Worked exercise: searching films that contain selenium for a given net spin moment per atom

Problem: among 16 films that contain selenium, find one with a net spin moment per atom within 0.09 μB of 1.74 μB. Method: PBEsol, in VASP, calculating one candidate after another.

From earlier calculations we already know the mean nearest-neighbour distance of every candidate. These values are collected in the following table.

```
candidate          crystal structure                     film  mean nearest-neighbour distance (Å)
RbGdSe2(11-20)                  R-3m                    4.2 Å                                 2.90
Cr2SeO3(100)                       –   9 Å, Se at the surface                                 1.92
Ti3BSe2(100)                       –   10 Å, B at the surface                                 2.28
NaGdSeS(11-20)                   R3m                    4.1 Å                                 2.64
Eu2TeSe(110)                  P4/mmm                    6.2 Å                                 3.00
CrCdSe2(11-20)                   R3m                    4.2 Å                                 2.48
Mo3Si3Se2O10(100)                  –  10 Å, Se at the surface                                 1.87
MnFe2Se3(001)                      –   8 Å, Fe at the surface                                 2.50
MnSe(001)                          –   8 Å, Mn at the surface                                 2.60
Ru3W3Se2O10(100)                   –  10 Å, Se at the surface                                 1.99
Pr2SeO2(11-20)                 P-3m1                    3.9 Å                                 2.31
CrAgTeSe(11-20)                  R3m                    6.5 Å                                 2.44
Ce2SeO2(0001)                      –  12 Å, Se at the surface                                 2.50
KTiSe2(11-20)                    R3m                    7.5 Å                                 2.64
MnNi2Se3(001)                      –   8 Å, Ni at the surface                                 2.39
Cu3SeO2(101)                       –   8 Å, Se at the surface                                 1.97
```

For films that contain selenium, earlier results suggest that the net spin moment per atom tends to be larger when the mean nearest-neighbour distance is larger. We let this guide the search.

Our first choice is CrCdSe2(11-20), which gives 1.00 μB.

We are below the target, so we move to NaGdSeS(11-20), with a larger mean nearest-neighbour distance of 2.64 Å. Its result is 1.75 μB.

That matches the target of 1.74 μB, and the search is complete.